Effect of biaxial strain in the (110) plane on the minimum optical phonon frequency of LiInO (P4/mmm)

This search finds the biaxial strain in the (110) plane that brings the minimum optical phonon frequency of LiInO (P4/mmm) to 88.89 cm⁻¹, with a tolerance of 1.00 cm⁻¹. All runs were done with LDA in VASP 6.6.1. Keep in mind that the calculations are available at -1.6, -0.8, 0, +0.8 and +1.6 % and at no other settings.

A first calculation at 0 % returns 80.53 cm⁻¹. Since the value is too low and one run says nothing about direction, we add a run at +1.6 %, which yields 88.22 cm⁻¹. That result is close enough to the target, and the search ends.